For a set of 11 crystals that contain calcium, a candidate with a band gap of 3.4 eV, within 0.1 eV, was sought. The calculations were performed with the unnamed plane-wave code and PBEsol, one candidate at a time.

Values of the formation energy are available from earlier calculations for all candidates and are collected in the following table.

```
candidate           formation energy (eV/atom)
Ca6Ag6SbAsP4 (P-6)                       -0.78
CaLiMg3B3N6 (R-3m)                       -0.93
Ca3BN3 (P4/mmm)                          -1.16
SrCaRu2O6 (I-42m)                        -1.86
SrCaTi2O6 (R3)                           -3.17
Ca2GaAgSe4 (I-42m)                       -1.03
SrCaAsI (Pmm2)                           -1.16
CaCu5 (P6/mmm)                           -0.10
CaSO4 (Pmn2_1)                           -2.28
Ca2LaTaO6 (C2/m)                         -3.14
Ca2TaBiO6 (Pmm2)                         -2.43
```

Earlier results for crystals that contain calcium show that those with a higher formation energy mostly have a smaller band gap. This trend was used to guide the choice of candidates.

A value of 0.5 eV was obtained for the first candidate, Ca3BN3. Since the value fell short of the target, Ca2TaBiO6, with a lower formation energy of -2.43 eV/atom, was calculated next, yielding 1.6 eV. A crystal with a lower formation energy was required, since the result was too low. For SrCaTi2O6, with -3.17 eV/atom, the calculation yielded 3.7 eV. Fitting a straight line to the last two results pointed to a formation energy of about -3.06 eV/atom. Next was Ca2LaTaO6, with -3.14 eV/atom, the nearest available. Result: 3.4 eV. This crystal is therefore the one that was sought, and the search was ended.